Suppose we need LaPb3 (Cu3Au type) with a longitudinal speed of sound of 3.7 km/s, within 0.1 km/s. Which share of Pb replaced by Sn achieves this? Calculations with PBEsol in VASP will tell. Calculations are available only at the following settings: 0, 33.3, 66.7 and 100 %.

The first run, at 0 %, gives 2.8 km/s. Our first choice was an extreme setting, and it produced a value that is too low. Only one side of the range is left to search. Running 33.3 % gives 3.1 km/s. Next, a straight line through the two latest points suggests about 100 %. The nearest available choice, 100 %, yields 3.7 km/s. That value lies close enough to the target of 3.7 km/s, and the search stops after three runs.